The question here is which of 15 crystals of space group P-4m2 that contain selenium has a maximum zone-centre phonon frequency without LO shift of 119.5 cm⁻¹, within 10.0 cm⁻¹. We calculate the maximum zone-centre phonon frequency without LO shift one candidate at a time with MACE-MPA-0 in MACE. To guide the choice we have the mean atomic mass for all candidates, as listed here.

| candidate | mean atomic mass (u) |
|---|---|
| Mg4Te3Se | 70 |
| Zr3HfSe8 | 90 |
| Ga3AuAs2Se2 | 89 |
| Hg2TeSe | 152 |
| Mn2TeSe | 79 |
| TiNbSe4 | 76 |
| Ca4Te3Se | 78 |
| Mg2SeS | 40 |
| ZrHf2NbSe8 | 98 |
| Zn2SeO | 56 |
| Zn3CdTe2Se2 | 90 |
| Pb2TeSe | 155 |
| LiGa3As2Se2 | 65 |
| Li2VSe2 | 45 |
| Al3CuP2Se2 | 46 |

To choose the next candidate, we lean on earlier results for crystals of space group P-4m2 that contain selenium, which show that those with a higher mean atomic mass mostly have a lower maximum zone-centre phonon frequency without LO shift. First up is Li2VSe2, with a maximum zone-centre phonon frequency without LO shift of 336.4 cm⁻¹. The result exceeds the target. The next choice, Hg2TeSe, has a higher mean atomic mass of 152 u and gives 128.3 cm⁻¹. This is the one, so we stop the search here.